The mean nearest-neighbour distance of Al5Sb2As3 (C2) is to be brought to 2.5308 Å, within 0.0040 Å, by adjusting the share of As replaced by P. Each setting is calculated with PBE using VASP 6.6.1. Calculations are available only at the following settings: 0, 33.3, 66.7 and 100 %.

Starting at 66.7 %, the result is 2.4627 Å. That falls short of the target, but one point alone does not indicate which way to go. A second run at 0 % gives 2.5296 Å. The result agrees with the target of 2.5308 Å within the tolerance, so the search stops here.